For Ca2Mg4Bi3As (Cm) we are looking for the strain along [001] under uniaxial stress that gives a density of 5.12 g/cm³, with a tolerance of 0.01 g/cm³. The calculations use MACE-MPA-0 in MACE 0.3.16. Keep in mind that runs are possible only at -2.4, -1.2, 0, +1.2 and +2.4 %, and at no other setting.

Starting at 0 %, we get 5.06 g/cm³. Here the physics tells us where to go: stretching a crystal usually lowers its density. Our value is too low, so we step to -1.2 % and get 5.08 g/cm³. If we draw a straight line through the last two points, it hits the target near -3.6 %. So we run at -2.4 %, the closest available setting, and get 5.11 g/cm³. That falls within the tolerance, so we are done.